Using tblite at the GFN1-xTB level, we search for the pressure at which the band gap of WSe2 (R3m) equals 0.89 eV within 0.02 eV. The set of settings at which runs were possible comprises 0, 1, 2 and 3 GPa and no others.

At 1 GPa, the first result is 1.17 eV.

The value lies above the target. To establish the direction of change, a second run at 2 GPa is made, giving 1.02 eV.

A linear estimate from the last two runs gives about 2.9 GPa. The nearest setting that can be used is 3 GPa, yielding 0.89 eV.

The result agrees with the target of 0.89 eV within the tolerance, which concludes the search.